Picking from crystals of space group P3m1 by maximum zone-centre phonon frequency without LO shift

Which of these 14 crystals of space group P3m1 reaches a maximum zone-centre phonon frequency without LO shift of 317 cm⁻¹ within 20 cm⁻¹? Running them in turn with SevenNet-l3i5 in SevenNet. Table of candidates with their known mean atomic mass:

| candidate | mean atomic mass (u) |
|---|---|
| GaB2SbP2 | 46 |
| MgZnSn2O4 | 49 |
| Zn3TeSeS | 72 |
| Ge3Pb | 106 |
| Mo2GeSn | 96 |
| Zn2Hg2SeS3 | 88 |
| Ti3Nb3Al2C4 | 44 |
| Zn5CuO6 | 41 |
| Ti3Ta3Al2C4 | 66 |
| HfTi2CN2 | 52 |
| Ti3V3Al2C4 | 33 |
| TaCrRu2N4 | 61 |
| HfCr2CN2 | 54 |
| Mg4MnS5 | 31 |

We pick using a trend seen before in crystals of space group P3m1. Those with a higher mean atomic mass mostly have a lower maximum zone-centre phonon frequency without LO shift. The trend is not assumed beyond crystals of space group P3m1.

Started with TaCrRu2N4. Got 681 cm⁻¹.

Too high. Next comes Ge3Pb, whose mean atomic mass is higher at 106 u. Its result is 216 cm⁻¹.

From the last two results, a straight line points to a mean atomic mass of about 96 u. Ran Mo2GeSn (96 u): 264 cm⁻¹.

Linear estimate: mean atomic mass near 85 u. Nearest remaining candidate is Zn2Hg2SeS3, at 88 u. Got 303 cm⁻¹.

This is the crystal we were looking for. The search ends.